The question is which of 13 crystals of space group R-3m that contain oxygen has a density of 5.96 g/cm³, within 0.10 g/cm³. The density is calculated with PBE in the unnamed code, one candidate at a time. For all candidates, the mean atomic mass is known beforehand, as shown below.

| candidate | mean atomic mass (u) |
|---|---|
| KBiO2 | 70.02 |
| InAgO2 | 63.67 |
| NaLuO2 | 57.49 |
| CaLi2Mn3O8 | 24.77 |
| NaAlO2 | 20.49 |
| LiAg3O2 | 60.42 |
| Ga3InCd2O8 | 48.34 |
| RbKCd2O3 | 56.77 |
| Li2Pd3SO8 | 35.23 |
| Mg4Cd3O7 | 39.03 |
| AlAgO2 | 41.71 |
| CuScO2 | 35.12 |
| NaCoO2 | 28.48 |

The choice was guided by earlier results for crystals of space group R-3m that contain oxygen, in which a higher mean atomic mass usually accompanied a higher density.

The search begins with KBiO2, which gives 6.46 g/cm³.

The result lies above the target, and the search moves to a lower mean atomic mass. For InAgO2 (63.67 u) the calculation yields 6.89 g/cm³.

With InAgO2, the result moved away from the target despite the rule of thumb, a sign that the mean atomic mass does not account for everything. Since the value exceeds the target, the next candidate is RbKCd2O3, whose mean atomic mass is lower at 56.77 u. Its result is 3.17 g/cm³.

Drawing a straight line through the last two points suggests a mean atomic mass of roughly 61.95 u, and LiAg3O2, at 60.42 u, is the closest candidate left. Its value is 5.99 g/cm³.

Its result meets the target of 5.96 g/cm³ within the tolerance, which identifies it as the crystal sought.